## Finding the pressure that gives Si3P4 (I-43d) a chosen volume per atom

We look for the pressure at which the volume per atom of Si3P4 (I-43d) reaches 18.66 Å³ within 0.10 Å³, and answer this with PBEsol calculations in the unnamed plane-wave code. Only the settings -2, -1, 0, 0.3, 0.7, 1.5, 3, 5, 7.5 and 10 GPa are open to calculation.

We start at 0 GPa and obtain 17.98 Å³. The current result is too low. It is known that pressure lowers the volume per atom. The search accordingly steps to −1 GPa, where the value becomes 18.29 Å³.

From a linear estimate through the last two runs, the target lies at about −2.19 GPa. The closest setting we can use is −2 GPa, which gives 18.61 Å³. With this value inside the tolerance, no further run is needed.